Calculations with PBE+D3(BJ) in the unnamed plane-wave code show at which share of S replaced by Se the density of HfS2 (CdI2 type) comes to 6.65 g/cm³, within 0.10 g/cm³. We can compute results at 0, 12.5, 50, 75 and 100 %, and at no other setting.

We start at 50 %. The result is 6.95 g/cm³. The value is too high. A single run gives no direction, so we try 0 %. The result is 6.20 g/cm³.

By a linear estimate from the last two runs, the target lies near 30 %. The closest setting is 12.5 %. Its result is 6.39 g/cm³. No setting meets the target of 6.65 g/cm³. It falls between the results for 12.5 % and 50 %, which are neighbours. Both miss the tolerance. 12.5 % comes closest, at 6.39 g/cm³. Linear interpolation places the target near 30 %.